Density of states near the Fermi level of Hf4CN (Cmmm) as a function of thickness of a film with (100) faces

The task is to locate the thickness of a film with (100) faces for which the density of states near the Fermi level of Hf4CN (Cmmm) equals 0.829 states/eV per atom, with a tolerance of 0.020 states/eV per atom. All runs use PBEsol in SIESTA 5.4.2. For the relaxation of the structures, which was done first, PBE was used. Calculations are available only at 3.8, 7.6, 11.4 and 15.2 Å, so the question can be answered only for these settings.

Starting at 3.8 Å, the calculation returns 0.925 states/eV per atom.
Because the opening run at the extreme end of the range already produced a value above the target, the search could move in one direction only. At 7.6 Å the result was 0.822 states/eV per atom.
With this value inside the tolerance, no further runs are needed.